## A crystal with a target band gap among crystals of space group Cm

To find which of 14 crystals of space group Cm reaches a band gap of 0.677 eV (within 0.100 eV), I ran PBE in GPAW on one candidate after another. Before these calculations, the geometries had already been relaxed with LDA. The mean atomic mass is already known for every candidate, as listed below.

| candidate | mean atomic mass (u) |
|---|---|
| AlIn4Sb2P3 | 82.3 |
| Co2NiCu | 60.0 |
| Mg4TeSe3 | 57.7 |
| GaAl3As4 | 56.3 |
| Ga3AlN4 | 36.5 |
| Sc2GaPO7 | 27.5 |
| Mg2Zn3O5 | 32.5 |
| ScAl4InN6 | 29.3 |
| AlIn5Sb5P | 103.4 |
| Ga2Cd3SnO8 | 51.7 |
| In2Cd3GeO8 | 54.8 |
| Zn5CdTe3Se3 | 88.3 |
| SiGe9 | 68.2 |
| NiCuRh2 | 82.0 |

I chose the next candidate using a trend from earlier results: for crystals of space group Cm, a higher mean atomic mass mostly means a smaller band gap. I started with Ga3AlN4, which gives 2.704 eV. This is too high, so a crystal with a higher mean atomic mass is next: SiGe9, with 68.2 u. It gives 0.352 eV. Fitting a straight line to the last two results, the target should be at a mean atomic mass of roughly 63.8 u. The closest remaining candidate is Co2NiCu (60.0 u), which gives 0.000 eV. That result for Co2NiCu goes against the trend, so the mean atomic mass alone doesn't decide it. I continued from this point. To bring the value up, Ga2Cd3SnO8 is chosen for its lower mean atomic mass (51.7 u). Result: 0.641 eV. This is the one, and the search ends here.